### Using biaxial strain in the (110) plane to steer Mn2InAu (P4/mmm) toward a chosen density

Target: a density of 9.995 g/cm³ for Mn2InAu (P4/mmm), with a tolerance of 0.030 g/cm³. The setting to vary is the biaxial strain in the (110) plane, and the calculations use PBE in VASP. Only the settings -2, -1, 0, +1 and +2 % are available, so the search is limited to these values.

At +2 %, the first result is 9.847 g/cm³. The current value is too low. From physics, stretching a crystal usually lowers its density. That points us to 0 %, and the run gives 10.129 g/cm³.

Following a straight line through the two latest results, the target should lie near +1.0 %. The run at +1 %, the nearest setting, gives 9.987 g/cm³. This meets the target of 9.995 g/cm³ within the tolerance. The search is complete.